The aim is to find the pressure at which Al2AsP (R3m) has a lattice parameter a of 3.8328 Å to within 0.0040 Å, using LDA in GPAW. Calculations can only be run at the following settings: 0, 1.5, 3 and 6 GPa.

Starting at 3 GPa, we obtain 3.8699 Å. The current value is too high. As pressure usually shortens the lattice parameters, 6 GPa is the sensible next step, and it gives 3.8318 Å. Close enough to 3.8328 Å, so the search is complete. For exactly 3.8328 Å, interpolation between the runs suggests about 5.92 GPa.